The task was to find which of 10 films with (0001) faces has a surface energy of 0.463 J/m², within 0.070 J/m². The surface energy was calculated for one candidate at a time with PBE in VASP 6.6.1.

Previously calculated mean nearest-neighbour distances of the candidates are listed below.

```
candidate     crystal structure    film  mean nearest-neighbour distance (Å)
Co3Ir(0001)            P6_3/mmc   8.2 Å                                 2.48
Al3Ni2(0001)              P-3m1   4.9 Å                                 2.44
Te(0001)                 P3_121   9.9 Å                                 2.82
TaSi2(0001)              P6_222  11.0 Å                                 2.59
Mg3Au(0001)               P-3c1   4.3 Å                                 2.75
Y2O3(0001)                 R-3c  10.1 Å                                 2.17
Al3In(0001)            P6_3/mmc   7.7 Å                                 2.90
GdCl3(0001)              P6_3/m   4.1 Å                                 2.74
HfPd3(0001)            P6_3/mmc   7.0 Å                                 2.75
La(0001)                    hcp  12.1 Å                                 3.61
```

Earlier results for films with (0001) faces showed that those with a larger mean nearest-neighbour distance mostly had a lower surface energy. This trend was used to choose the next candidate. Run one was done for HfPd3(0001) and gave 1.598 J/m². With the result too high, the search moved to a larger mean nearest-neighbour distance: Al3In(0001) (2.90 Å), which gave 0.494 J/m². The requirement was met, and no further crystals were examined.